Selecting among single layers by effective hole mass

Calculations with GLLB-SC in GPAW determine the effective hole mass of 8 single layers, one at a time, until one comes to 1.9 mₑ, within 0.1 mₑ. Structures used here come from an earlier relaxation with r2SCAN+rVV10.

The table lists the minimum direct gap of each candidate from earlier calculations.

| candidate | minimum direct gap (eV) |
|---|---|
| BN | 7.93 |
| SnPS3 | 3.16 |
| MoTe2 | 1.55 |
| WTe2 | 1.48 |
| GeO | 4.64 |
| SnO | 4.57 |
| PbO | 5.15 |
| MoO3 | 4.25 |

For single layers, earlier results link the minimum direct gap to the effective hole mass: where the minimum direct gap is larger, the effective hole mass is mostly larger. The choice of candidates follows this.

1. SnPS3 comes first and gives an effective hole mass of 0.5 mₑ.
2. Since the value is below the target, SnO is chosen for its larger minimum direct gap of 4.57 eV. Its result is 1.1 mₑ.
3. The result falls short of the target. PbO, whose minimum direct gap is larger at 5.15 eV, follows and gives 1.9 mₑ.

The search ends with this crystal, which meets the target of 1.9 mₑ after three runs.